# Sheets that contain bismuth: screening for a target effective electron mass

Target for this search: an effective electron mass of 1.52 mₑ, within 0.01 mₑ, among 8 sheets that contain bismuth. The candidates are calculated one by one with rev-vdW-DF2 in VASP. The band gap of each candidate is known from earlier calculations and is listed below.

| candidate | form | band gap (eV) |
|---|---|---|
| BiSbTeSe2 | 2 layers | 0.538 |
| BiIO | 2 layers | 1.494 |
| NbSn2BiO6 | 2 layers | 1.978 |
| BiSbS2I2 | 2 layers | 1.506 |
| BiSb3Te5Se | 2 layers | 0.365 |
| Bi2Te3 | 2 layers | 0.529 |
| Sn2BiSb3Te8 | 2 layers | 0.381 |
| BiSb5Te9 | single layer | 0.724 |

Earlier results for sheets that contain bismuth show that those with a larger band gap mostly have a larger effective electron mass. This trend guides the choice of candidates here.

First, BiSb5Te9 was calculated, giving 0.09 mₑ. The result falls short of the target. The next candidate is therefore NbSn2BiO6, whose band gap is larger at 1.978 eV. Its result was 1.52 mₑ. The result matches the target of 1.52 mₑ, so this is the crystal that was looked for. The search took two runs.